**Finding the pressure at which Cs4HfTiCl12 (R-3m) attains a chosen lattice parameter a**

At what pressure does Cs4HfTiCl12 (R-3m) reach a lattice parameter a of 6.6300 Å, within 0.0300 Å? I addressed this with a series of PBEsol calculations in VASP 6.6.1. Calculations can be carried out only at the following settings: 0, 2, 4 and 8 GPa.

I began at 0 GPa and obtained 7.2544 Å. The value obtained so far was too high. Since pressure usually shortens the lattice parameters, I chose 2 GPa as the next setting, which gave 6.9820 Å. From a linear estimate through the last two points, the target should lie at roughly 4.6 GPa. I chose 4 GPa as the nearest available setting, which gave 6.8278 Å. The last two runs, joined by a straight line, point to about 6.6 GPa. At 8 GPa, the closest available setting, I obtained 6.6307 Å. With this value inside the tolerance, I stopped the search after four runs in total.